For SiGe (wurtzite), the strain along [1-100] under uniaxial stress is to be found at which the volume per atom equals 21.771 Å³ to within 0.030 Å³. The question is answered by calculations with PBE, using the unnamed code. No settings other than -2, -1, 0, +1 and +2 % were considered in the calculations.

At +1 %, the first run yields 22.064 Å³. The next run used 0 %, which gave 21.917 Å³. This setting was chosen on the side indicated by physics, since stretching a crystal usually gives it more volume and the preceding value was too high. The target is estimated at about −1.0 % by a straight line through the two latest runs. The nearest setting that can be used is −1 %, and it gives 21.772 Å³. This value lies within the tolerance, so the search was concluded after three runs.

The following table lists every run described above, in the order of execution.

| strain (%) | volume per atom (Å³) |
|---|---|
| 1 | 22.064 |
| 0 | 21.917 |
| −1 | 21.772 |